At which strain along [001] under uniaxial stress does the density of V3Co (Pm-3n) reach 7.35 g/cm³, within 0.01 g/cm³? This is answered with PBEsol calculations in the unnamed code. Calculations can be carried out only at the following settings: -3, -2, -1 and 0 %.

The search starts at 0 %, which gives 7.27 g/cm³. It is known that stretching a crystal usually lowers its density. With the current value too low, the search moves to -1 %, and the run returns 7.31 g/cm³.

A straight line through the last two runs reaches the target at about -2.0 %. The nearest available setting is -2 %, which gives 7.35 g/cm³. The search is complete, since this value is within the tolerance.